Target: a Young's modulus of 114.75 GPa ± 7.00 GPa, sought among 13 crystals of four elements. Each candidate is a separate MACE-MPA-0 calculation in MACE. Values of volume per atom from earlier calculations are listed for every candidate below.

\begin{tabular}{lrr}
\hline
candidate & structure & volume per atom (Å³) \\
\hline
Ti2V2SiGe & P4mm & 14.7 \\
Al4Ga4Sb3As5 & Pm & 25.7 \\
MnFeCo5Pt & Pmmm & 12.1 \\
ZrTaSiC & P4/mmm & 15.1 \\
RuMoSi2Ge2 & Amm2 & 14.0 \\
Sc2Ga2As3N & I4/mmm & 18.1 \\
CrNiPdPt & P2/m & 14.1 \\
ScTaGa2Ni2 & Pmc2\_1 & 15.0 \\
Na2GaInS4 & I-4 & 25.5 \\
ScAl2InO6 & R32 & 10.6 \\
ScHf5FeSb2 & Amm2 & 20.7 \\
Sr2ZrHfO6 & C2/m & 14.2 \\
TiNbWC3 & P3m1 & 10.6 \\
\hline
\end{tabular}

Among crystals of four elements, a larger volume per atom has mostly gone with a lower Young's modulus in earlier results. The search used this as a guide.

The first candidate is Ti2V2SiGe, with a Young's modulus of 180.90 GPa.

As the result exceeds the target, the next candidate has a larger volume per atom. Sc2Ga2As3N (18.1 Å³) yields 113.05 GPa.

This crystal meets the target within the tolerance, and the search finished after two runs.